We determine, with PET-OMAD-S calculations in UPET, the share of In replaced by Ga that brings the Young's modulus of In2AsP (Pmn2_1) to 69.83 GPa within 2.00 GPa. The available settings are limited to 0, 25, 50, 75 and 100 %.

We start at 25 %, which gives 75.37 GPa. Being above the target, this result alone does not show which way to move. A run at 75 % gives 92.23 GPa. The last two runs, joined by a straight line, point to about 9 %. At 0 %, the nearest available setting, the result is 70.52 GPa. This run is within the tolerance, and the search concludes after three runs.

The following table collects every run described above, ordered as they were carried out.

```
share replaced (%),Young's modulus (GPa)
25,75.37
75,92.23
0,70.52
```